Finding the strain along [0001] under uniaxial stress that gives Se (P3_121) the minimum direct gap we want

At which strain along [0001] under uniaxial stress does Se (P3_121) reach a minimum direct gap of 0.601 eV, within 0.020 eV? We answer that by running PBE+D3(BJ) calculations in GPAW. Keep in mind that the choices are -1, 0, +1 and +2 %. We can't do a run at any other setting.

First try: 0 %, which gives 0.477 eV. That's too low, and from one run we can't tell which way to go, so we try -1 %. It gives 0.597 eV. So -1 % is the answer, with 0.597 eV. That took two runs.